The aim is to find the biaxial strain in the plane normal to [001] at which the minimum direct gap of BAs (zinc blende) reaches 3.30 eV, to within 0.02 eV. Calculations with r2SCAN in the unnamed plane-wave code are used for this. The available settings are limited to 0, +0.5, +1, +1.5, +2, +2.5 and +3 %.

The first run, at 0 %, gives 3.44 eV. The search began at one end of the range, where the value came out too high. Moving to the only side left, +1.5 % gives 3.17 eV. By a linear estimate the target lies at about +0.78 %. The nearest setting is +1 %, and it returns 3.26 eV. The results at 0 % and +1 % lie either side of the target, so +0.5 % comes next. It returns 3.35 eV. No setting meets the target. +0.5 % and +1 % are neighbours, and 3.30 eV lies between their results, but neither is within the tolerance. The closest is +1 %, at 3.26 eV. A straight line between the two reaches 3.30 eV at about +0.78 %.